The question addressed here is at which strain along [11-20] under uniaxial stress the mean nearest-neighbour distance of TaPbSe2 (P-6m2) reaches 2.7054 Å, within 0.0006 Å, and calculations with the unnamed plane-wave code at the r2SCAN level are used to answer it. Only the settings -3, -2, -1 and 0 % are accessible to the calculations, which restricts the comparison to these points.

At 0 %, the initial calculation yields 2.7087 Å. The result so far was too high, and since stretching a crystal usually moves its atoms apart, the next run used -2 %, which gave 2.7013 Å. Linear estimation from the two most recent results places the target near -0.9 %. The closest setting on offer is -1 %, where the result is 2.7050 Å. This value is within the tolerance of the target, so no further runs were needed, and the search was complete after three runs.